This memo describes a search among 11 crystals that contain sulfur for a crystal whose effective hole mass is 0.257 mₑ, within 0.040 mₑ. Each candidate is calculated in turn with PBE+D3(BJ) in the unnamed plane-wave code.

Earlier calculations give the band gap of each candidate, as listed below.

```
candidate,band gap (eV)
In4SeS3 (R3m),0.55
ZrHf3Se3S5 (Cm),0.41
Hf2Sn2Se3S5 (Cm),0.77
GeS2 (Ibam),1.69
Y2SeS2 (P-3m1),1.49
Ga6Se5S (Cm),0.93
W2TeS3 (Pmn2_1),0.70
Sc2SeS2 (P-3m1),1.12
WSeS (Cm),0.89
GaS (R-3m),1.49
PtSnS4 (P-3m1),0.57
```

The selection is guided by a trend seen in earlier results for crystals that contain sulfur: a larger band gap mostly comes with a larger effective hole mass.

The search begins with Sc2SeS2. Its effective hole mass is 1.172 mₑ.

This is too high, so the next candidate has a smaller band gap: ZrHf3Se3S5, whose band gap is 0.41 eV. It gives 0.263 mₑ.

This meets the target: ZrHf3Se3S5 gives 0.263 mₑ. In total, two runs were needed.